I look for a formation energy of −3.251 eV/atom, within 0.100 eV/atom, among 11 crystals of 5 elements. Each candidate is calculated separately with r2SCAN in VASP 6.6.1.

Earlier calculations give the volume per atom of each candidate:

```
candidate             volume per atom (Å³)
BaSrHfNbO6 (F-43m)                    13.8
Cd4Hg2Te4SeS (C2)                     32.6
LuYSiGeO7 (P1)                        13.3
Al3GaSbAs2P (Pm)                      23.7
Nb3Ru3Si2GeSn (Pm)                    17.1
NaSc2AgTeSe3 (Pmmm)                   22.8
Y2Sc2ZrHfO10 (Cm)                     14.5
Al3Ga2In5Sb6As4 (Pm)                  29.4
BaCaZrNbO6 (Cm)                       13.9
YSc4Al4GaN10 (C2)                     10.4
Ag2HgSiSe3O (Cm)                      23.5
```

For crystals of 5 elements, I know from earlier results that the formation energy is mostly higher when the volume per atom is larger. I pick candidates accordingly. The first calculation, for Cd4Hg2Te4SeS, gives −0.459 eV/atom. The result is above the target, so the next pick has a smaller volume per atom. That is Nb3Ru3Si2GeSn, with 17.1 Å³, and it gives −0.295 eV/atom. Nb3Ru3Si2GeSn went the wrong way, contrary to the rule of thumb. The volume per atom does not decide everything. The search goes on. With the value too high, LuYSiGeO7 comes next for its smaller volume per atom of 13.3 Å³, and it gives −3.194 eV/atom. That matches −3.251 eV/atom, so the search ends here.